**Search over strain along [11-20] under uniaxial stress for a target band gap in MgCdSeS (P3m1)**

For MgCdSeS (P3m1), the goal is a band gap of 3.36 eV within 0.01 eV, and the strain along [11-20] under uniaxial stress that gives it is sought through PBE0@PBE calculations in GPAW. All calculations start from structures previously relaxed with PBEsol. The available settings were limited to 0, +1.2, +2.4 and +3.6 %.

The first run, at +2.4 %, gives 3.29 eV.

A second run at +1.2 % is needed, because the value is too low and one point alone does not show the direction. It gives 3.33 eV.

According to a straight line through the two latest runs, the target should be met near +0.3 %. The nearest setting, 0 %, gives 3.37 eV.

With this value inside the tolerance, the search stops after three runs.